### Tuning the band gap of In6TeSe3S2 (single layer) by biaxial strain in its plane

The target is a band gap of 1.70 eV for In6TeSe3S2 (single layer), with a tolerance of 0.03 eV. The setting varied is the biaxial strain in its plane. Each run uses PBE in GPAW 26.7.0. The set of possible settings was limited to -1.2, 0, +1.2 and +2.4 %.

The first run, at 0 %, gives 1.48 eV. The target is higher than this. A second point at -1.2 % is taken to find the direction. It returns 1.69 eV. This is close enough to the target value of 1.70 eV. The search therefore ends.